## Finding the thickness of a film with (10-10) faces at which ScHfSi (P6_3/mmc) reaches a target work function

Calculations with PBEsol in VASP 6.6.1 were used to determine the thickness of a film with (10-10) faces at which ScHfSi (P6_3/mmc) attains a work function of 3.08 eV, within 0.02 eV. Within this study, runs can be made at 4, 8.1, 12.1 and 16.1 Å and at no other setting.

We started at 8.1 Å, which gives 3.30 eV.
The value exceeds the target, and with a single run the direction is unknown. At 12.1 Å, a second calculation gives 3.43 eV.
On the other side, at 4 Å, the next calculation gives 3.09 eV, the previous step having gone the wrong way.
The result agrees with the target of 3.08 eV within the tolerance, so the search stopped here.